Locating a target minimum direct gap among crystals of space group R3

One at a time, candidates from 10 crystals of space group R3 are calculated with GLLB-SC in GPAW until one shows a minimum direct gap of 5.205 eV, within 0.200 eV. Relaxation of the crystal structures had been done with PBEsol before the present calculations.

The candidates and their known mean atomic masses are as follows.

```
candidate  mean atomic mass (u)
Ga3InO6                   42.00
Al2Te3                    87.35
Al5BN6                    19.15
LiTi2BiO6                 40.76
Hf3Ge3N8                  61.82
Hf3Sn3N8                  71.69
Ge3Sn3N8                  49.01
Hf3Si3N8                  52.27
Mg6TeSeS4                 40.05
Sc3GaO6                   30.06
```

Since earlier results for crystals of space group R3 mostly pair a higher mean atomic mass with a smaller minimum direct gap, the candidates are chosen accordingly. Hf3Ge3N8 is taken first, with a result of 2.743 eV. To raise the value, a crystal with a lower mean atomic mass is needed. Mg6TeSeS4, with 40.05 u, gives 5.139 eV. It is thus the crystal that was looked for.